### Searching among crystals of space group Pm for a given maximum zone-centre phonon frequency without LO shift

The question is which of 13 crystals of space group Pm has a maximum zone-centre phonon frequency without LO shift of 847.0 cm⁻¹ to within 20.0 cm⁻¹. The maximum zone-centre phonon frequency without LO shift is obtained candidate by candidate from MACE-MPA-0 calculations in MACE.

Each candidate has already had its mean nearest-neighbour distance calculated, and these earlier results are summarised below.

| candidate | mean nearest-neighbour distance (Å) |
|---|---|
| Pd2PtRuGe4 | 2.50 |
| NiPt3Si4 | 2.39 |
| Ti2NiWSi4 | 2.41 |
| Zr2TiPb3O9 | 2.07 |
| Mg8Te3Se2S3 | 2.58 |
| Fe3Pt5 | 2.64 |
| ZrHfTi2S8 | 2.51 |
| CdGeH2O4 | 1.42 |
| CoPtIr2Si4 | 2.38 |
| Co3PdSi3Ge | 2.31 |
| Si2SnPbO8 | 1.89 |
| Zr2HfTiSi4 | 2.55 |
| ZrSi2GeO8 | 1.85 |

Among crystals of space group Pm, a larger mean nearest-neighbour distance has mostly gone together with a lower maximum zone-centre phonon frequency without LO shift in earlier results. This trend, which we apply only within crystals of space group Pm, guides our choice. Beginning with Mg8Te3Se2S3, we find a maximum zone-centre phonon frequency without LO shift of 325.2 cm⁻¹. The result is too low, so we pick Co3PdSi3Ge, which has a smaller mean nearest-neighbour distance of 2.31 Å. Its calculation gives 372.9 cm⁻¹. As this falls short, the next choice is Si2SnPbO8, whose mean nearest-neighbour distance of 1.89 Å is smaller, and its result is 812.2 cm⁻¹. Drawing a straight line through the last two results, we expect the target near a mean nearest-neighbour distance of 1.86 Å. The closest remaining candidate is ZrSi2GeO8 (1.85 Å), which yields 856.5 cm⁻¹. We have therefore found the crystal in question and can stop here.